Finding the biaxial strain in the (0001) plane at which TiCo6Mo (P-6m2) reaches a target mean nearest-neighbour distance

Using SevenNet-l3i5 in SevenNet 0.13.0, we searched for the biaxial strain in the (0001) plane at which the mean nearest-neighbour distance of TiCo6Mo (P-6m2) equalled 2.4444 Å within 0.0030 Å. Runs could be carried out only at -3, -2, -1 and 0 %, so the search was restricted to these settings.

We began at 0 % and obtained 2.4912 Å.

At this stage the value was too high. It is known that stretching a crystal usually moves its atoms apart. The search therefore continued with −1 %, and the result was 2.4695 Å.

From the last two runs, a linear estimate put the target at about −2.2 %. The nearest setting we could use was −2 %. It gave 2.4459 Å.

This met the target: at −2 % the result was 2.4459 Å.